To find the biaxial strain in the (0001) plane at which SiO2 (P3_121) has a minimum optical phonon frequency of 118 cm⁻¹ within 1 cm⁻¹, runs at several settings are calculated with PBEsol in VASP. Calculations are available only at -0.5, 0, +0.5 and +1 %.

The first run, at 0 %, gives 121 cm⁻¹.

As the value exceeds the target and the direction is not yet known, the next run is at −0.5 %. It gives 126 cm⁻¹.

A linear estimate from the two latest runs gives about +0.30 %. Running at +0.5 %, the closest available setting, yields 118 cm⁻¹.

That is close enough to the target of 118 cm⁻¹, and the search stops here.